## Locating a wanted transverse speed of sound among crystals of space group C2/m

The task is to find, among 9 crystals of space group C2/m, a crystal whose transverse speed of sound lies within 0.090 km/s of 2.859 km/s. Candidates are calculated one after the other with PET-MAD-S 1.6 in UPET.

Values of the volume per atom for all candidates come from earlier calculations and are shown here.

```
candidate  volume per atom (Å³)
Zr4Hf2CN5                 12.14
HfTa4C5                   11.33
BaW2Se6                   28.83
CdPb5Te6                  33.89
AlGaS3                    18.98
NbWSi2Ge2                 14.76
AlGaTe3                   29.10
AlGaSe3                   22.45
WSn2O5                    16.69
```

Since earlier results for crystals of space group C2/m show that those with a larger volume per atom mostly have a lower transverse speed of sound, the volume per atom of each candidate offered a guide to where its transverse speed of sound would lie.

For the first candidate, AlGaTe3, the calculated transverse speed of sound is 1.986 km/s.

With the value too low, a candidate with a smaller volume per atom follows. AlGaSe3, whose volume per atom is 22.45 Å³, gives 2.592 km/s.

According to a straight line through the last two results, a volume per atom of about 19.52 Å³ should meet the target. The closest of the remaining crystals is AlGaS3, with 18.98 Å³, which gives 3.571 km/s.

For reference, the volume per atom sought lies in the interval from 18.98 Å³ to 22.45 Å³, as follows from the results so far and the rule used to choose candidates. The untried candidates all lie outside this interval. The search therefore closes without a match, and the closest computed value is 2.592 km/s, for AlGaSe3.